### Finding the biaxial strain in its plane that gives InS (single layer) the minimum direct gap we want

Which biaxial strain in its plane gives InS (single layer) a minimum direct gap of 1.764 eV, to within 0.020 eV? We find out by calculating with revTPSS in VASP. The settings we can actually compute are 0, +0.8, +1.6 and +2.4 %, and that is the full list.

Running first at +0.8 %, we get 2.051 eV. That is too high, and one run doesn't tell us which way to go, so we try +1.6 % next, which gives 1.913 eV. Fitting a straight line to the last two results, we land at roughly +2.46 %. The closest setting is +2.4 %, and there we get 1.778 eV. That falls inside the tolerance around the target, and we are done after three runs.